Let us ask at what strain along [110] under uniaxial stress the minimum direct gap of GaIn3P4 (P-43m) equals 0.74 eV, allowing a tolerance of 0.01 eV. The answer comes from calculations with PBEsol, made in FLEUR. Calculations are available only at the following settings: -3.6, -2.4, -1.2 and 0 %.

Starting at 0 %, we find 0.77 eV. The first run used a setting at one end of the available range, and its value came out too high. Only the settings on one side of it therefore remain, and the next is -1.2 %, which gives 0.74 eV. The target of 0.74 eV is thus met within the tolerance, and the search ends.